At which thickness of a hydrogen-capped film with (11-20) faces does the ionisation energy of Si2GeSn (R3m) reach 4.54 eV, within 0.02 eV? Calculations with PBE+D3 in CP2K are used to find out. Prior to the calculations, each structure was relaxed using r2SCAN. Runs can be performed at 4.1, 6.2, 8.3 and 10.3 Å and at no other settings.

At 4.1 Å, the starting point, the result is 5.04 eV. A value too high at the extreme setting leaves settings on one side only. Of these, 6.2 Å comes next. Its result is 4.77 eV. The last step went the right way but not far enough. The next run, at 8.3 Å, gives 4.62 eV. The direction was right and the step too short. At 10.3 Å, further on, the value is 4.55 eV. This is within the tolerance, and the search ends.